Using VASP with PBEsol, we change the strain along [100] under uniaxial stress for Ta2W2CN3 (Imm2) until its volume per atom lies within 0.010 Å³ of 10.597 Å³. Calculations are limited to the settings -1.2, 0, +1.2 and +2.4 %.

The first run, at 0 %, gives 10.443 Å³. The current result is too low. Because stretching a crystal usually gives it more volume, the step goes to +1.2 %. It gives 10.517 Å³. A linear estimate based on the last two runs gives about +2.5 %. The closest setting available is +2.4 %, with 10.592 Å³. That meets the target 10.597 Å³ within the tolerance. Search complete after three runs.

Table of the runs described above, in the order made:

| strain (%) | volume per atom (Å³) |
|---|---|
| 0 | 10.443 |
| 1.2 | 10.517 |
| 2.4 | 10.592 |